Screening crystals that contain iron for a wanted net spin moment per atom

We have 12 crystals that contain iron and want the one whose net spin moment per atom is 0.51 μB, within 0.07 μB. Each candidate gets its own PBE calculation in GPAW 26.7.0, one after another. The earlier calculations give us the density of states near the Fermi level of every candidate, as the table shows:

```
candidate           DOS within 0.2 eV of the Fermi level (states/eV per atom)
Fe7Co (P2/m)                                                            0.809
FeCoPd (P3m1)                                                           1.165
Y2Al3Fe (R-3m)                                                          0.855
FeBiAsS (P4/nmm)                                                        0.543
Fe5Pt2Ru (Cmmm)                                                         1.356
FeRh2Sb (I4/mmm)                                                        0.720
FeCo2NiB4 (Pm)                                                          0.320
MnFeSb2O6 (Cm)                                                          0.351
FeCo3 (P4/mmm)                                                          1.059
GaFe3 (Cu3Au type)                                                      0.460
FeCuSe2 (P3m1)                                                          1.030
Fe3Pd (Cu3Au type)                                                      1.137
```

For crystals that contain iron, earlier results show that the density of states near the Fermi level and the net spin moment per atom mostly rise together, with a higher density of states near the Fermi level going along with a larger net spin moment per atom, and that guides the search.

First up is FeCoPd, which gives 1.61 μB. The value lies above the target. A crystal with a lower density of states near the Fermi level should help, so FeRh2Sb (0.720 states/eV per atom) is next, giving 0.84 μB. Drawing a straight line through the last two points, the target should sit near a density of states near the Fermi level of 0.529 states/eV per atom. The closest remaining candidate is FeBiAsS, at 0.543 states/eV per atom, which gives 0.49 μB. That matches the target of 0.51 μB, so this is the crystal the search was after.